Thickness of a film with (110) faces and the mean nearest-neighbour distance of NbC (zinc blende)

We search for the thickness of a film with (110) faces that brings the mean nearest-neighbour distance of NbC (zinc blende) to 2.0460 Å within 0.0010 Å, using SevenNet-0 in SevenNet. The setup permits calculations at 3.4, 6.8, 10.3 and 13.7 Å and at no other settings.

The search begins at 10.3 Å, which gives 2.0687 Å.

That lies above the target. One run cannot show which way to move, so the next run goes to 3.4 Å and gives 2.0467 Å. That result meets the tolerance, and the search ends after two runs.